Suppose we need the mean nearest-neighbour distance of Mg2Ge (antifluorite) to be 2.638 Å, within 0.005 Å. Calculations with PBEsol+D3(BJ) in VASP tell us which thickness of a film with (311) faces achieves this. Calculations are available only at the following settings: 5.8, 9.6, 13.4 and 17.3 Å.

We begin at 17.3 Å and obtain 2.667 Å.

Starting at the limit of the range, the first run gave too high a value. The remaining settings all lie on one side of it. Of these, 13.4 Å comes next. Its run gives 2.655 Å.

Since the last step helped but fell short, we take a further step to 9.6 Å, which gives 2.640 Å.

With that, the target is met within the tolerance, and the search ends.